We want to find the pressure at which HfTi2TaSi8 (Pm) has a mean nearest-neighbour distance of 2.479 Å, give or take 0.002 Å. The runs use PBEsol in VASP. Only the settings 0, 2, 4, 6 and 8 GPa can be computed, and the search is restricted to these values.

The first run, at 0 GPa, gives 2.509 Å. The result so far is too high, and pressure usually brings the atoms closer together. On that basis the search continues with 4 GPa, which returns 2.493 Å. From the last two runs, a linear estimate gives about 7.5 GPa. At 8 GPa, the nearest available setting, the result is 2.478 Å. The result lies within the tolerance, which completes the search after three runs.

Below, the same runs are set out in a single table, in the order in which they were carried out.

```
pressure (GPa)  mean nearest-neighbour distance (Å)
0                                             2.509
4                                             2.493
8                                             2.478
```